Which of 14 crystals that contain germanium has a minimum direct gap of 4.19 eV, within 0.20 eV? The minimum direct gap is calculated with PBE0 in the unnamed code, one candidate at a time. Structural relaxation preceded the calculations and was done with PBEsol.

The mean atomic mass of each candidate is known beforehand. The values are:

| candidate | mean atomic mass (u) |
|---|---|
| SiGeSn2O8 (P1) | 39 |
| Ge2CO6 (C222) | 28 |
| SiGeO4 (C222_1) | 27 |
| Ti2Pt2SiGe (R3m) | 98 |
| Mg2GeO4 (P-3m1) | 26 |
| Si3Ge3N8 (Pm) | 30 |
| ZrGeO4 (P-4m2) | 38 |
| Si5GeSn2 (R3m) | 56 |
| TiGe2O6 (C222) | 32 |
| Hf2GeO6 (Immm) | 58 |
| Ge2SnC3 (Imm2) | 50 |
| Ti2GeSnO8 (Immm) | 35 |
| GeSn3O8 (I-42m) | 46 |
| TiGeO4 (Cmmm) | 31 |

For crystals that contain germanium, earlier results suggest that a higher mean atomic mass usually comes with a smaller minimum direct gap, so the choice follows that trend.

First, Ge2CO6 is calculated, with a minimum direct gap of 6.21 eV. Since the value exceeds the target, we turn to a crystal with a higher mean atomic mass, Ge2SnC3 (50 u). Its result is 3.13 eV. The last two points, taken on a straight line, give about 42 u as the mean atomic mass for the target. The nearest remaining crystal is SiGeSn2O8, at 39 u, and it yields 5.04 eV. Joining the last two results by a straight line gives a mean atomic mass of about 44 u for the target. Among those left, GeSn3O8 is closest, at 46 u, and it gives 3.46 eV. In all, four runs were made, with 4.19 eV as the aim. The results and the guiding rule narrow the mean atomic mass of the wanted crystal to the range from 39 u to 46 u. No candidate still untried lies in this range, so the search closes without a match. The best result was GeSn3O8's, at 3.46 eV.